At what pressure does the volume per atom of Al (fcc) reach 15.1 Å³, within 0.1 Å³? Calculations with PBEsol in VASP 6.6.1 answer this. The available settings are 0, 3, 6 and 12 GPa. No others can be computed.

Start at 0 GPa. This gives 16.2 Å³. The value so far is too high. Since pressure lowers the volume per atom, the next setting is 6 GPa. It gives 15.2 Å³. Close enough to the target of 15.1 Å³. The search ends after two runs.